The band gap of GaInS2 (P6_3mc) depends on the number of layers. Using r2SCAN+D4 in the unnamed plane-wave code, we search for the setting that brings it to 2.4 eV, within 0.1 eV. Calculations can be carried out only at the following settings: 1, 2, 3 and 4 layers.

The run at 4 layers serves as a starting point and gives 1.1 eV. An extreme setting was tried first. Its result falls short of the target, which leaves settings on one side only. Next: 2 layers, with 1.9 eV. The result approached the target but did not reach it. The next run, at 1 layer, gives 2.4 eV. With this value the target of 2.4 eV is met within the tolerance, and the search is finished.